Using MEAM in LAMMPS, we will search for the strain along [001] under uniaxial stress at which the transverse strain of MnNi (CsCl type) comes to -1.009 %, allowing a deviation of 0.100 %. Before you choose, check which settings are available. The calculations exist only for -2, -1, +1 and +2 %.

Our first try is at -2 %, and it gives 1.206 %.

So far the value is too high. Since a crystal that is stretched in one direction usually shrinks across it, the next setting should lie on the side this points to, so we try +1 %. It gives -0.652 %.

Using a straight line through the two latest results, the estimate is about +1.6 %. The closest setting we can use is +2 %, and it yields -1.321 %.

At the end we have to accept that no setting fits. The target, -1.009 %, falls between the results for the neighbouring settings +1 % and +2 %, and neither is within the tolerance. Closest is +2 %, at -1.321 %. If we join the two results with a straight line, it crosses the target at about +1.5 %.

All of the runs discussed so far are collected in the following table, from first to last.

| strain (%) | transverse strain (%) |
|---|---|
| -2 | 1.206 |
| 1 | -0.652 |
| 2 | -1.321 |